**Candidates among crystals that contain tin for a wanted bulk modulus**

Here is how I searched 11 crystals that contain tin for a bulk modulus of 216.3 GPa, within 8.0 GPa. The runs used SevenNet-0+D3(BJ) in SevenNet 0.13.0, one candidate at a time.

Here is the mean nearest-neighbour distance of each candidate from earlier calculations.

| candidate | structure | mean nearest-neighbour distance (Å) |
|---|---|---|
| RbKSn2O3 | R-3m | 2.33 |
| Zr2SiSnO8 | Imm2 | 1.92 |
| BaSnO3 | cubic perovskite | 2.25 |
| Ti2SiSnO8 | Cmm2 | 1.88 |
| ZnSnO3 | C2/m | 1.99 |
| Ba3HfSn2O9 | P4/mmm | 2.25 |
| TiNiSn | half-Heusler | 2.54 |
| Hf2SiSnO8 | Cmm2 | 1.92 |
| HfSn3SeS7 | P3m1 | 2.58 |
| Li2SnO3 | Cmc2_1 | 1.95 |
| HfSn3SeS7 | Pm | 2.57 |

Among crystals that contain tin, a larger mean nearest-neighbour distance mostly goes with a lower bulk modulus. That guides the choice here.

I started with Zr2SiSnO8, which gave 201.1 GPa.

That falls short. A crystal with a smaller mean nearest-neighbour distance should help, so I ran Ti2SiSnO8, whose mean nearest-neighbour distance is 1.88 Å. It gave 221.8 GPa.

This one fits, so I stopped here.